## Selecting among chlorine-doped crystals by their substitution energies

Using the unnamed code at the PBEsol level, I search 10 chlorine-doped crystals for a substitution energy of 9.3 eV, with a tolerance of 0.2 eV, calculating one candidate at a time. For each candidate, earlier calculations provide the distance to the site's neighbours, which I list below.

\begin{tabular}{lrrr}
\hline
candidate & crystal structure & defect & mean distance to neighbours (Å) \\
\hline
AgPdF6 & P-1 & Cl-doped, cell of 48 atoms & 2.2417 \\
Ta3NbS8 & – & Cl-doped, sheet, cell of 36 atoms & 2.5600 \\
Ba2LaRuO6 & R-3 & Cl-doped, cell of 30 atoms & 2.3932 \\
Nb5C2N3 & P-6m2 & Cl-doped, cell of 40 atoms & 2.3657 \\
CdAs2 & I4\_122 & Cl-doped, cell of 24 atoms & 3.0001 \\
Mg2VO4 & spinel & Cl-doped, cell of 28 atoms & 2.2679 \\
ZnHgS2 & P6\_3mc & Cl-doped, cell of 32 atoms & 2.7512 \\
Sn4Pb2Se3S3 & Pm & Cl-doped, cell of 24 atoms & 3.0510 \\
MgPt5P & P4/mmm & Cl-doped, cell of 28 atoms & 2.5006 \\
Al2O3 & R-3c & Cl-doped, cell of 40 atoms & 2.2283 \\
\hline
\end{tabular}

For chlorine-doped crystals, earlier results indicate that the substitution energy is mostly lower where the distance to the site's neighbours is larger. This guides my choice.

I begin with Cl-doped MgPt5P and find a substitution energy of 4.6 eV.

Too low. A crystal with a smaller distance to the site's neighbours comes next, namely Cl-doped Al2O3 at 2.2283 Å, which gives 9.2 eV.

The value agrees with 9.3 eV within the tolerance, so this crystal is the answer to the search.